**Finding the share of Ge replaced by As at which Ge (diamond) reaches a given lattice parameter a**

Our task is to locate the share of Ge replaced by As that brings the lattice parameter a of Ge (diamond) to 5.760 Å, within 0.002 Å, by means of PBE calculations in the unnamed plane-wave code. The search is restricted to the settings at which runs can be performed, namely 0, 1.85, 3.12 and 6.25 %.

The first run, at 3.12 %, gives 5.783 Å.

The value exceeds the target, but one run does not tell us which way to proceed. We therefore try 6.25 %, which gives 5.796 Å.

The last step went in the wrong direction, so the next run is made on the other side, at 1.85 %. It gives 5.778 Å.

We have moved the right way but have not yet gone far enough. A run at 0 % gives 5.761 Å.

This value is close enough to 5.760 Å, and the search is complete after four runs.